Calculations with LDA (VWN) in FLEUR are used to find, among 9 crystals that contain calcium, a crystal whose minimum direct gap equals 3.9 eV to within 0.1 eV. Only one candidate is calculated at a time. Prior to these calculations, all structures had been relaxed with PBE+D3(BJ). The mean atomic mass of each candidate is already known and is listed in the following table.

```
candidate       mean atomic mass (u)
CaBr2 (Pnnm)                    66.6
CaHBr (P4/nmm)                  40.3
CaCdBr4 (C2/m)                  78.7
CaBr2 (rutile)                  66.6
CaCdBr4 (P2/m)                  78.7
CaI2 (P6_3mc)                   98.0
CaClF (P3m1)                    31.5
CaMgCl4 (P2/m)                  34.4
CaCdCl4 (C2/m)                  49.0
```

Among crystals that contain calcium, earlier results indicate that the minimum direct gap is mostly smaller where the mean atomic mass is higher. This trend was used in selecting candidates. Starting with CaClF, a value of 4.8 eV is obtained. A crystal with a higher mean atomic mass is required because the result lies above the target. CaBr2 (Pnnm), with a mean atomic mass of 66.6 u, is calculated next and gives 4.3 eV. Assuming a linear relation between the last two points, the target corresponds to a mean atomic mass of roughly 94.7 u. Among the candidates left, CaI2 is closest at 98.0 u, and it yields 3.9 eV. This crystal is thus the one sought, and no further candidates were calculated. In total, three runs were made.